The task is to find the biaxial strain in the (001) plane at which YScV2Si4S4 (I4mm) has a mean nearest-neighbour distance of 2.587 Å, within 0.002 Å, using r2SCAN calculations in VASP. The search is confined to 0, +0.8, +1.6 and +2.4 %, as these are the only settings at which runs can be made.

The first run, at 0 %, gives 2.553 Å. The result so far is too low, and physics points the way: stretching a crystal usually moves its atoms apart. Moving accordingly to +1.6 % gives 2.576 Å. Going by a straight line through the last two runs, the target should be near +2.37 %. The nearest setting, +2.4 %, produces 2.586 Å. That is within the tolerance, so the search ends after three runs.